**The volume per atom of MgHfFe2Pt2 (Imm2) as a function of biaxial strain in the (001) plane**

At which biaxial strain in the (001) plane does the volume per atom of MgHfFe2Pt2 (Imm2) come to 15.659 Å³, within 0.020 Å³? I answered this with MACE-MPA-0 calculations in MACE 0.3.16. The available settings are -1, 0, +1 and +2 %. No runs are possible between or beyond these values.

I began with a run at -1 % and got 15.526 Å³. At this point the result was too low. It is known that stretching a crystal usually gives it more volume, and that told me which side to search on. The next setting was +1 %, with a result of 15.817 Å³. A straight line through the last two runs reaches the target at about -0.1 %. The nearest setting available is 0 %, and it gave 15.669 Å³. Since this lies within the tolerance, no further runs were needed. The search took three runs in total.

For reference, here are all of these runs in the order they were carried out.

```
strain (%)  volume per atom (Å³)
-1                        15.526
1                         15.817
0                         15.669
```